The question addressed was at what biaxial strain in the (100) plane the density of HfNb2VN4 (P2/m) would be 9.635 g/cm³, with a tolerance of 0.010 g/cm³. It was answered by a series of LDA calculations in VASP. The calculations were restricted to -1.6, -0.8, 0, +0.8 and +1.6 %, and no other settings were available.

The initial setting was +1.6 %, for which 9.559 g/cm³ was obtained.

The current value was too low, and because stretching a crystal usually lowers its density, the search turned to the side this implied. At 0 % the result was 9.705 g/cm³.

A linear estimate from the last two runs placed the target near +0.77 %. The run was made at the closest available setting, +0.8 %, and gave 9.632 g/cm³.

This met the target of 9.635 g/cm³ within the tolerance, and no further runs were made.